In this exercise, the pressure is varied until the minimum direct gap of H12C22SN2O2 (P-1) equals 1.488 eV within 0.010 eV. The values are calculated with SCC-DFTB+LJ using DFTB+ 25.1. The structures on which these results rest had been relaxed with rVV10 beforehand. Calculations are available only at the following settings: 0, 1, 2, 3 and 4 GPa.

At 0 GPa, the initial run gives 1.614 eV. The first run was made at the extreme setting, and the value obtained is too high. Only settings on one side remain, so 2 GPa is taken next. It gives 1.482 eV. The target of 1.488 eV is reached at 2 GPa, where the value is 1.482 eV. The search took two runs in total.